# Screening crystals of two elements by mean nearest-neighbour distance

Calculations with GPAW 26.7.0, using PBEsol, are performed candidate by candidate in order to find which of 12 crystals of two elements has a mean nearest-neighbour distance of 2.9237 Å, within 0.0400 Å. The mean atomic mass is already known for every candidate and is listed in the following table.

| candidate | structure | mean atomic mass (u) |
|---|---|---|
| Cu5As | R32 | 65 |
| NbAg | P4/nmm | 100 |
| MoB4 | Immm | 28 |
| SiC | Pnnm | 20 |
| WC | WC type | 98 |
| TiTa | R-3m | 114 |
| GeO2 | Pa-3 | 35 |
| Nb2C | P-3m1 | 66 |
| Mg2Pt | antifluorite | 81 |
| NaIn3 | Cu3Au type | 92 |
| SrCl2 | Pnma | 53 |
| Cu3Au5 | I4/mmm | 147 |

The choice is guided by earlier results for crystals of two elements, in which the mean nearest-neighbour distance is mostly larger where the mean atomic mass is higher.

The calculation for MoB4, the first candidate, yields 1.8589 Å.

Being too low, the result points towards a higher mean atomic mass. The choice falls on TiTa (114 u), which gives 2.9080 Å.

This is the crystal that was looked for, and no further candidates need be examined.